Picking a candidate from crystals that contain scandium with a given bulk modulus

To find which of 16 crystals that contain scandium has a bulk modulus of 154 GPa within 7 GPa, I calculated the bulk modulus for one candidate at a time with PET-OMAD-S in UPET. Here are the formation energies of the candidates, taken from calculations done before:

```
candidate,formation energy (eV/atom)
YScInN3 (Imm2),-1.22
ScNbCS (R3m),-1.17
LiScTe4 (P2_1/c),-0.72
ScTi3Ru4 (Im-3m),-0.70
Y2Sc2GaN5 (I4/mmm),-1.54
ScAl3N4 (Cm),-1.51
Sc2AlC2 (I4/mmm),-0.46
ScAlInN3 (Cc),-1.08
Y2Sc4AlGaN8 (Fmmm),-1.61
Sc2AlInN4 (C2/m),-1.26
LuMg6Sc (P-6m2),-0.01
YSc2Al3N6 (P3m1),-1.56
ScAs (rock salt),-1.42
Sc6AlInN8 (P2),-1.66
Sc3HfN4 (Pm-3m),-2.13
YSc2InN4 (I-4m2),-1.41
```

A rule of thumb from earlier work on crystals that contain scandium: where the formation energy is higher, the bulk modulus is mostly lower. This guides the choice here.

The first candidate is ScAl3N4, and its bulk modulus comes out at 175 GPa. That is too high, so the next candidate should have a higher formation energy: Sc2AlInN4, with -1.26 eV/atom. It gives 204 GPa. The result for Sc2AlInN4 moved away from the target. The formation energy is a guide here, not the whole story. To bring the value down, the next candidate needs a higher formation energy. That is LiScTe4, with -0.72 eV/atom, which gives 33 GPa. The linear estimate through the last two runs is a formation energy near -1.10 eV/atom. The best match left is ScAlInN3, with -1.08 eV/atom, giving 154 GPa. So this crystal is the one, found after four runs.